# Searching crystals of space group R3m for a target maximum zone-centre phonon frequency without LO shift

We sought to identify which of 12 crystals of space group R3m has a maximum zone-centre phonon frequency without LO shift of 157.94 cm⁻¹, to within 10.00 cm⁻¹, by calculating the maximum zone-centre phonon frequency without LO shift of one candidate at a time with PBEsol in VASP.

For reference, the previously calculated bulk modulus of each candidate is given in the table.

```
candidate,bulk modulus (GPa)
GeSe,50
Al2GaIn2Sb5,48
GaHgSbSe,51
InCdBiTe,38
MgGaInSe4,45
GaHgSbS,53
AlGa4AsP4,82
GaHgSbTe,46
In7Sb2As4P,52
GaBN2,246
AlGaIn2Sb4,47
Hg2TeSe,46
```

Among crystals of space group R3m, earlier results show that a higher bulk modulus generally goes with a higher maximum zone-centre phonon frequency without LO shift. This trend guided the choice of candidates. The first candidate, GaBN2, gave a maximum zone-centre phonon frequency without LO shift of 1067.42 cm⁻¹. Since the value was too high, MgGaInSe4 was calculated next, its bulk modulus of 45 GPa being lower. The result was 320.18 cm⁻¹. The result lies above the target. The next candidate, InCdBiTe, has a lower bulk modulus (38 GPa) and gave 150.35 cm⁻¹. As the value lies within the tolerance, this is the crystal sought, found after three runs.